The aim here is to find the biaxial strain in the (001) plane at which VO2 (Pnma) has a volume per atom of 11.075 Å³ to within 0.010 Å³. We address this with revTPSS in VASP 6.6.1. Runs are available at 0, +1.5, +3 and +4.5 % and at no other settings.

The first run, at 0 %, gives 10.817 Å³. The value so far is too low. Since stretching a crystal usually gives it more volume, the next run moved to +1.5 %, which gave 10.894 Å³.

Following a straight line through the two most recent runs, we expect the target around +5.0 %. At +4.5 %, the nearest available setting, we obtain 11.080 Å³. The result falls within the tolerance, so this setting is the one we keep.